Finding a suitable band gap among crystals of three elements

Using PW91 in PySCF 2.15.1, we calculate the band gap of 11 crystals of three elements one at a time until one reaches 3.2 eV, within 0.1 eV. All calculations start from crystal structures that were first relaxed with PBE.

Each candidate's mean atomic mass, known beforehand, appears in the table below.

```
candidate         structure  mean atomic mass (u)
Al2SbAs              Pmc2_1                    63
PbTiO3     cubic perovskite                    61
Fe2NiPt              P4/mmm                    91
NaNbO3                 Amm2                    33
SnPbTe2              P4/mmm                   145
LiGdHg2             Heusler                   141
LiNdHg2             Heusler                   138
AlBN2                 P-4m2                    16
GaAlN2               P4/mmm                    31
AlGa5Sb6               P3m1                    92
Al2SbAs                P3m1                    63
```

Among crystals of three elements, a higher mean atomic mass has mostly gone together with a smaller band gap in earlier results, and the search makes use of this.

Starting with NaNbO3, we obtain a band gap of 2.1 eV.

That falls short of the target, which points to a lower mean atomic mass. The next candidate is AlBN2 (16 u), and it yields 3.1 eV.

The search thus ends with this crystal, which matches the target of 3.2 eV within the tolerance. In total it took two runs.